**How the biaxial strain in the (0001) plane sets the density of AgAu2Sn (P-6m2)**

This section asks which biaxial strain in the (0001) plane gives AgAu2Sn (P-6m2) a density of 12.60 g/cm³, within 0.01 g/cm³. Each run is an LDA calculation in Quantum ESPRESSO. The calculations are limited to a fixed set of settings, namely -2, -1, 0, +1 and +2 %.

At 0 %, the starting point, the result is 12.63 g/cm³. So far the value is too high. Since stretching a crystal usually lowers its density, the next run moves to the side that this points to, with +2 %, and gives 12.49 g/cm³. The target is now enclosed by the results at 0 % and +2 %. Trying +1 %, which lies between them, gives 12.60 g/cm³. This meets the tolerance, and the search ends here, having taken three runs in total.